Finding the biaxial strain in the (110) plane that gives RbLaTa2O7 (P4/mmm) a chosen density

Goal of this search: a density of 6.720 g/cm³ for RbLaTa2O7 (P4/mmm), with a tolerance of 0.010 g/cm³. The setting varied is biaxial strain in the (110) plane. Calculations use PBEsol in VASP. Each run must use one of the listed settings. These are 0, +1, +2 and +3 %.

At 0 %, the first run gives 6.912 g/cm³. Here the result is too high. It is known that stretching a crystal usually lowers its density. Following this, we try +1 %. It yields 6.816 g/cm³. Draw a straight line through the last two results. It hits the target at about +2.0 %. We run the nearest setting, +2 %, and get 6.720 g/cm³. Close enough. The target of 6.720 g/cm³ is reached, and the search ends after three runs.

The table below lists every run described above, in the order in which it was made.

| strain (%) | density (g/cm³) |
|---|---|
| 0 | 6.912 |
| 1 | 6.816 |
| 2 | 6.720 |